# Data on crystals of three elements: selection by transverse speed of sound

Sought: a crystal among 9 crystals of three elements whose transverse speed of sound is 2.9 km/s, within 0.1 km/s. The transverse speed of sound is obtained with HSE06 in VASP, for one candidate at a time.

The following table gives the known mean atomic mass of each candidate.

| candidate | structure | mean atomic mass (u) |
|---|---|---|
| NbCoSi | half-Heusler | 60.0 |
| KTaO3 | R-3 | 53.6 |
| NaBeBi | P6_3/mmc | 80.3 |
| Mg4Se3S | P-43m | 45.8 |
| MgZnO2 | P3m1 | 30.4 |
| NbRuBi | half-Heusler | 134.3 |
| CsZnSb | P-6m2 | 106.7 |
| Ga2SiS | I-42d | 49.9 |
| MgZnS2 | P3m1 | 38.5 |

For crystals of three elements, earlier results indicate that the transverse speed of sound mostly falls as the mean atomic mass rises. Candidates were therefore chosen on this basis.

The first candidate is NaBeBi, and its transverse speed of sound comes out as 2.0 km/s.

Since the value is too low, a candidate with a lower mean atomic mass is chosen. MgZnS2 (38.5 u) gives 2.9 km/s.

The target of 2.9 km/s is matched within the tolerance by this crystal, and the search was closed after two runs.